The task is to find the strain along [100] under uniaxial stress at which SrHfAl2O6 (Imm2) has a mean nearest-neighbour distance of 1.9488 Å, within 0.0004 Å. Each trial is a SevenNet-0+D3(BJ) calculation in SevenNet. We are restricted to the settings -4.5, -3, -1.5 and 0 %, since runs are possible at these and at no others.

We begin at 0 % and obtain 1.9527 Å.
It is known that stretching a crystal usually moves its atoms apart. With the present result too high, that points us towards -1.5 %, and the calculation there gives 1.9500 Å.
The direction was correct but the distance too small, so -3 % comes next, giving 1.9478 Å.
Between -3 % and -1.5 % there are no further settings, and although their results straddle 1.9488 Å, neither is close enough. We report -3 % as the closest, at 1.9478 Å. Drawing a straight line between the two results, the target would be met at about -2.3 %.